This search asks which of 9 crystals of three elements reaches a band gap of 1.899 eV, within 0.200 eV. The band gap is computed for a single candidate at each step, with r2SCAN in GPAW. Earlier calculations give the formation energy of each candidate, listed below.

| candidate | structure | formation energy (eV/atom) |
|---|---|---|
| LiInSn | half-Heusler | -0.3028 |
| LuAlO3 | P6_3/mmc | -3.5172 |
| Pt6SiGe2 | P-6 | -0.4616 |
| SnPb5S6 | C2/m | -0.6364 |
| Sr3AsBr3 | Pm-3m | -2.1959 |
| Ca2PtGe3 | P6/mmm | -0.0244 |
| HfSi3O8 | P3m1 | -2.9798 |
| Zr3Si3N8 | C2 | -1.3188 |
| PdRuGe2 | Pmn2_1 | -0.3870 |

Among crystals of three elements, a higher formation energy has mostly gone with a smaller band gap in earlier results, which helps us decide what to try. The first candidate is LuAlO3, with a band gap of 4.198 eV. With the result above the target, the next choice is Sr3AsBr3, which has a higher formation energy of -2.1959 eV/atom. Its result is 1.897 eV. That meets the target of 1.899 eV, and this crystal is the one we were after.